For Na2CuP (Cmcm), the strain along [100] under uniaxial stress is varied until the density reaches 3.053 g/cm³ within 0.005 g/cm³. Each run is a PET-MAD-S 1.6 calculation in UPET 0.3.1. Results are available for -1.2, 0, +1.2 and +2.4 %, and nowhere in between.

Starting at 0 % gives a value of 3.022 g/cm³.

So far the result is too low, and stretching a crystal usually lowers its density. This points to -1.2 % as the next setting. It gives 3.051 g/cm³.

This is within the tolerance, so the search ends here.